## NaNO3 (R32): finding the shear strain between [1-100] and [0001] that gives a chosen mean nearest-neighbour distance

We seek the shear strain between [1-100] and [0001] at which the mean nearest-neighbour distance of NaNO3 (R32) comes to 1.502 Å, within 0.001 Å. Each run is a calculation with PBE in Quantum ESPRESSO. The settings open to calculation are 0, +2.25, +4.5 and +6.75 %.

We begin at +6.75 %. The result is 1.495 Å.
The opening run sat at one end of the range of settings. Its value is too low. This leaves only the settings on one side. The search continues with +4.5 %, which yields 1.499 Å.
By a linear estimate, the target lies at about +2.8 %. The closest setting we can use is +2.25 %, which gives 1.502 Å.
This value is close enough to the target of 1.502 Å. No further run is needed.